### Search for the biaxial strain in its plane that gives WS2 (single layer) the wanted ionisation energy

For WS2 (single layer), the biaxial strain in its plane was sought at which the calculated ionisation energy equals 5.414 eV within 0.010 eV. All runs used revPBE in SIESTA 5.4.2. Only the settings 0, +0.75, +1.5 and +3 % were accessible in the calculations.

The first run, at 0 %, gives 5.528 eV. Here the opening run sat at a limit of the range and came out too high. The search therefore turns to the remaining side, where +1.5 % gives 5.420 eV. That is close enough to 5.414 eV, and the search concludes after two runs.